Finding the thickness of a film with (100) faces that gives Si2CN4 (Aea2) a chosen band gap

We want to know the thickness of a film with (100) faces at which Si2CN4 (Aea2) has a band gap of 3.583 eV, to within 0.005 eV. The runs below were done with LDA in SIESTA 5.4.2. The structures used here are not relaxed with the same method. They were relaxed earlier with PBEsol. Results can be looked up for the settings 5.5, 8.3, 11 and 13.8 Å, but not for any intermediate setting.

The first run, at 11 Å, gives 3.571 eV. That is too low, and one run alone does not show which way to go, so a second run is made at 8.3 Å. It gives 3.450 eV. This step took us away from the target, so we go to the other side, to 13.8 Å. The result is 3.583 eV. The result lies within the tolerance, and no further runs are needed.